This entry records a search over biaxial strain in the (001) plane for NbAs (I4_1md). The target is a density of 7.89 g/cm³, within 0.01 g/cm³, and each run is a WC calculation in Quantum ESPRESSO. The available runs cover -2, -1, 0, +1 and +2 % and nothing in between.

The first run, at 0 %, gives 8.05 g/cm³. With the value too high, I used what is known from physics: stretching a crystal usually lowers its density. That pointed me to +2 %, and the run gave 7.89 g/cm³. That is within the tolerance, so I ended the search here after two runs.